Among 15 crystals of space group Cmmm, one with a density of states near the Fermi level of 0.30 states/eV per atom, within 0.03 states/eV per atom, is sought. The density of states near the Fermi level is calculated for one candidate at a time at the PBE+D3(BJ) level with VASP. For each candidate, the volume per atom obtained in earlier calculations is summarised in the table below.

```
candidate     volume per atom (Å³)
InAuH4                      11.720
Co3Ni2Si3Ge2                11.925
TiSiN2F2                    10.970
CuBiH4                      10.966
Ni2Ru3Si3Ge2                12.445
Ni2Pt3Si3Ge2                14.540
OsI2Cl2                     25.769
CdHgH2F2                    14.425
GaAuBr4                     27.893
GaAuH4                      10.861
OsI2Br2                     28.498
NbSbH8                       9.170
ScAuH4                       9.197
Ni2Ir3Si3Ge2                13.741
AlAuH4                      10.175
```

Among crystals of space group Cmmm, a higher density of states near the Fermi level has mostly been found together with a larger volume per atom in earlier work. The selection is guided accordingly.

A value of 0.41 states/eV per atom is obtained for TiSiN2F2, the first candidate.

The value exceeds the target, so a candidate with a smaller volume per atom is chosen. For NbSbH8 (9.170 Å³), 0.29 states/eV per atom is obtained.

This crystal is therefore the one sought, and the search was ended after two runs.